At which biaxial strain in the (111) plane does the birefringence of MgO (rock salt) reach -0.0087, within 0.0010? Calculations with PBEsol in Quantum ESPRESSO 7.5 answer this. Calculations are available only at the following settings: 0, +1.5, +3 and +4.5 %.

The first run, at 0 %, gives 0.0000. Since the first run already sat at one end of the range of settings and its value was too high, the remaining candidates all lie on one side of it. Of these, +3 % comes next, and it gives -0.0165. If we draw a straight line through the last two results, it meets the target near +1.6 %. We run at +1.5 %, the closest setting available, and obtain -0.0086. This lies close enough to the target, and we stop here.